## How a crystal with a target maximum zone-centre phonon frequency without LO shift is picked out from crystals of space group R-3m that contain sulfur

The task is to find which of 16 crystals of space group R-3m that contain sulfur has a maximum zone-centre phonon frequency without LO shift of 338.1 cm⁻¹, within 9.0 cm⁻¹. For this, the maximum zone-centre phonon frequency without LO shift of one candidate after another is calculated with r2SCAN, using the unnamed plane-wave code.

Earlier calculations have provided the mean nearest-neighbour distance of all candidates. They are collected in the following table.

| candidate | mean nearest-neighbour distance (Å) |
|---|---|
| Ti2Ni3S2 | 2.285 |
| Sn8Te4SeS3 | 3.002 |
| Sn2SeS3 | 2.604 |
| KYS2 | 2.872 |
| Pb8Te4SeS3 | 3.086 |
| KBiS2 | 2.939 |
| ZrSn3S8 | 2.579 |
| NaLuS2 | 2.739 |
| LiScS2 | 2.599 |
| HfSn3S8 | 2.571 |
| KLuS2 | 2.821 |
| AgGaS2 | 2.378 |
| BaHgS2 | 2.524 |
| Sn2Pb3S5 | 2.946 |
| Hf2Ni3S2 | 2.339 |
| SnPb6S7 | 2.970 |

Among crystals of space group R-3m that contain sulfur, a larger mean nearest-neighbour distance has mostly been found together with a lower maximum zone-centre phonon frequency without LO shift in earlier results. The search is guided by this rule.

To begin with, the maximum zone-centre phonon frequency without LO shift of SnPb6S7 is calculated. It is 237.1 cm⁻¹.

The result lies below the target. For this reason Sn2SeS3 is taken next, as its mean nearest-neighbour distance is smaller (2.604 Å). A value of 311.6 cm⁻¹ is obtained.

The next candidate is chosen with a straight line through the last two results, which meets the target at a mean nearest-neighbour distance of about 2.474 Å. This is closest to BaHgS2 (2.524 Å), which gives 369.6 cm⁻¹.

A straight line through the last two results puts the target at a mean nearest-neighbour distance of about 2.567 Å. Of the remaining candidates, HfSn3S8 comes nearest, with 2.571 Å, and gives 337.1 cm⁻¹.

With this crystal the target is reached, so no further candidates need to be calculated.